BaSrO4 (Cmmm): volume per atom as controlled by biaxial strain in the (100) plane

Target: a volume per atom of 15.25 Å³ ± 0.02 Å³ for BaSrO4 (Cmmm). The setting varied is biaxial strain in the (100) plane, and each run is an r2SCAN calculation in the unnamed plane-wave code. The available settings are limited to -1, -0.5, 0, +0.5 and +1 %.

At 0 %, the starting point, the result is 15.37 Å³.

The value so far is too high. Since stretching a crystal usually gives it more volume, the next run used -0.5 %, which gave 15.25 Å³. This meets the target within the tolerance, and the search finished after two runs.